# Picking a crystal by its entropy at 298 K from among crystals of space group Im-3m

Which of 12 crystals of space group Im-3m has an entropy at 298 K of 28 J/(K·mol of atoms), within 1 J/(K·mol of atoms)? I calculated the entropy at 298 K with PET-OMAD-S in UPET, one candidate at a time. The table below lists the volume per atom for every candidate, taken from earlier calculations.

```
candidate	volume per atom (Å³)
Al4Rh3Ir	13.2
Sc4CuRu3	16.0
Al4RuOs3	13.3
Sc4Ag3Rh	18.4
RuOs3Si4	12.6
Sc3ZrRu4	16.0
Y4CuIr3	19.5
Sc3AlIr4	15.4
Al4Ru3Os	13.2
Al4Co3Os	11.9
Ti3Ru4Si	13.6
Ti4FeRe3	14.2
```

Among crystals of space group Im-3m, earlier results suggest that a larger volume per atom mostly goes with a higher entropy at 298 K. That gave me a way to choose. First up is Sc4CuRu3, with an entropy at 298 K of 32 J/(K·mol of atoms). That is too high, so next comes a crystal with a smaller volume per atom: Ti3Ru4Si, with 13.6 Å³. It gives 25 J/(K·mol of atoms). Drawing a straight line through the last two results, I expect the target near a volume per atom of 14.6 Å³. The closest candidate left is Ti4FeRe3, at 14.2 Å³, which gives 29 J/(K·mol of atoms). This is the crystal I was looking for, and the search ends after three runs.